The aim was to find the pressure at which the elastic constant C11 of Y (hcp) reached 66.5 GPa, within 0.5 GPa. Calculations with PET-OMAD-S in UPET were used. Runs were possible only at 0, 1, 2 and 4 GPa.

A first calculation at 0 GPa returned 64.5 GPa.

Run 1, at the end of the range, fell short of the target. The search therefore continued on the one remaining side with 1 GPa, which gave 66.5 GPa. The tolerance was met at this point, and the search for 66.5 GPa was complete.